# Finding the pressure that gives HfO2 (P4_2/nmc) a chosen maximum zone-centre phonon frequency without LO shift

The pressure is varied until the maximum zone-centre phonon frequency without LO shift of HfO2 (P4_2/nmc), calculated with PET-OMat-S+D3(BJ) in UPET, lies within 2 cm⁻¹ of 669 cm⁻¹. The choice is limited to 0, 3, 6, 9 and 12 GPa, since runs are possible only there.

A first run at 12 GPa yields 709 cm⁻¹.
At the first setting, which lies at one end of those available, the value is too high. It follows that the next candidate is 9 GPa. This run gives 697 cm⁻¹.
Through the last two results, a straight line meets the target at about 2.0 GPa, so the next run is at 3 GPa. It gives 678 cm⁻¹.
A straight line through the last two runs reaches the target at about 0.2 GPa. The nearest available setting, 0 GPa, gives 670 cm⁻¹.
This meets the target: at 0 GPa the value is 670 cm⁻¹, found after four runs.